For Si (diamond), we look for the biaxial strain in the (001) plane that gives a minimum optical phonon frequency of 488 cm⁻¹ within 1 cm⁻¹. Each run is a calculation with PBE in ABINIT 10.8.3. Runs are available at -2, -1, +1 and +2 % and at no other settings.

We begin at -1 % and obtain 508 cm⁻¹. This lies above the target. A second run at +2 % is needed to establish the direction, and it gives 488 cm⁻¹. This result lies within the tolerance of the target, and the search ends here.